The task was to set the biaxial strain in the (10-10) plane so that NbMoN2 (P-3m1) had a mean nearest-neighbour distance of 2.1638 Å, within 0.0010 Å. Calculations with PBEsol in GPAW answered it. The available settings were -1, 0, +1 and +2 %. No others could be used.

A first run at 0 % came out at 2.1756 Å.

We had a value that was too high. The physics was clear: stretching a crystal usually moves its atoms apart. So -1 % came next. Its result was 2.1641 Å.

The result was close enough to the target of 2.1638 Å. The search ended after two runs.